To find which of 8 crystals that contain bismuth reached an effective electron mass of 0.340 mₑ, within 0.020 mₑ, candidates were calculated singly with rev-vdW-DF2 in VASP.

For each candidate, the band gap was known from previous calculations. These values are collected in the following table.

| candidate | band gap (eV) |
|---|---|
| BiBrO (P4/nmm) | 2.1 |
| BiSI (Pnma) | 1.7 |
| BiSeCl (Pnma) | 1.6 |
| Hg3Bi2S2Cl8 (C2/m) | 2.8 |
| Zn3Bi2S2Cl8 (C2/m) | 2.6 |
| AuBiF4 (Cmmm) | 0.4 |
| BiSCl (Pnma) | 1.8 |
| BiSBr (Pnma) | 1.9 |

Previous calculations on crystals that contain bismuth had shown a tendency for the effective electron mass to be larger when the band gap was larger. That tendency guided which candidate came next. The first candidate was BiBrO, with an effective electron mass of 0.396 mₑ. Too high, and the search moved to a smaller band gap, choosing BiSBr (1.9 eV), which gave 0.377 mₑ. The last two points, on a straight line, placed the target at a band gap of about 1.5 eV. Among those left, BiSeCl with 1.6 eV came closest. Its result was 0.347 mₑ. The match was close enough to 0.340 mₑ, and the search among the crystals ended with this one.